# Dependence of the volume per atom of WO3 (P2_1/c) on share of W replaced by Mo

The aim is to find the share of W replaced by Mo for which WO3 (P2_1/c) has a volume per atom of 13.506 Å³, to within 0.030 Å³. Calculations with PBE+rVV10L+U, carried out in VASP, serve this purpose. The set of permitted settings comprises 0, 50, 75 and 100 % and nothing beyond these.

The first run, at 100 %, gives 13.344 Å³.

A result below the target at the outermost setting leaves only one direction open for the search. The calculation proceeds to 50 %, which gives 13.421 Å³.

The last run approached the target but did not reach it. Continuing in the same direction, a calculation at 0 % returns 13.553 Å³.

The target of 13.506 Å³ is bracketed by the results for 0 % and 50 %, which are neighbours among the available settings, and neither is within the tolerance. The setting 0 % comes nearest, with 13.553 Å³, and a straight-line interpolation suggests that the target corresponds to about 18 %.